Calculations with PET-OMat-S in UPET 0.3.1 determine at which share of S replaced by Br the lattice parameter c of MnCu2SnS4 (I-42m) comes to 11.02 Å within 0.01 Å. The available settings are limited to 0, 6.25, 12.5 and 25 %.

A first run at 25 % gives a value of 11.12 Å. Because the first run already sits at the end of the available range and its result is too high, the search continues on the one remaining side with 12.5 %, which yields 11.03 Å. This lies within the tolerance of the target, and the search ends here.